The aim is to find the thickness of a film with (11-20) faces that brings the ionisation energy of AlGaSbAs (P3m1) to 4.885 eV with a tolerance of 0.020 eV. Calculations are carried out at the PBE level in VASP 6.6.1. Runs are available exclusively at 4.2, 6.3, 8.4 and 10.6 Å, and no intermediate settings were examined.

An initial run at 8.4 Å yields 4.997 eV. With the result too high and only one point available, the trend cannot be inferred, so we also calculate at 4.2 Å, obtaining 5.359 eV. The last step went the wrong way, so 10.6 Å, on the other side, is tried next, returning 4.872 eV. Agreement with 4.885 eV is thus achieved within the tolerance, concluding the search after three runs.